This search identifies, among 17 crystals of space group I-4, a crystal whose transverse speed of sound equals 3.41 km/s within 0.08 km/s, calculating one candidate at a time (PBEsol, VASP). Each candidate's volume per atom, taken from earlier calculations, is listed in the table.

```
candidate,volume per atom (Å³)
MgHgGe2As4,24.9
Li2GaInTe4,30.9
Sr2WMoO8,14.5
MgCdSi2As4,23.6
MgAl2GeN4,11.1
BeSO4,11.9
Al4GaAs5,22.9
BeSeO4,13.1
YTaSi2O8,9.9
SiGeSn2O8,10.1
GaCuSiSe4,22.6
GaAsS4,23.2
Cd2SiGeAs4,24.4
YV2InO8,11.3
Ga4InSb4P,27.6
InB4Sb4P,18.8
BeTeO4,14.9
```

The choice is guided by earlier results for crystals of space group I-4: those with a larger volume per atom mostly have a lower transverse speed of sound. We start with MgAl2GeN4, whose transverse speed of sound comes out as 5.11 km/s. The result exceeds the target. Next is Cd2SiGeAs4, with a larger volume per atom of 24.4 Å³, which yields 2.40 km/s. A linear estimate places the target near a volume per atom of 19.4 Å³. The closest remaining candidate, InB4Sb4P at 18.8 Å³, yields 3.38 km/s. This is the crystal sought, found after three runs.